Task: among 9 crystals with the Heusler structure that contain silicon, find one with a Debye temperature of 362 K ± 9 K. Each candidate is calculated separately with PBEsol in VASP 6.6.1.

Already available for every candidate is its mean atomic mass:

```
candidate  mean atomic mass (u)
FeCo2Si                    50.4
RuWSi2                     85.3
LiNi2Si                    38.1
Mn2MoSi                    58.5
LiCu2Si                    40.5
MnCo2Si                    50.2
Mn2ReSi                    81.0
LiAg2Si                    62.7
LiPd2Si                    62.0
```

The mean atomic mass serves as a guide here, since earlier results for crystals with the Heusler structure that contain silicon show that a higher mean atomic mass mostly comes with a lower Debye temperature.

1. MnCo2Si comes first and gives 593 K.
2. Since that is too high, RuWSi2, with a higher mean atomic mass of 85.3 u, is next. Result: 364 K.

This crystal is the one sought, and the search ends here.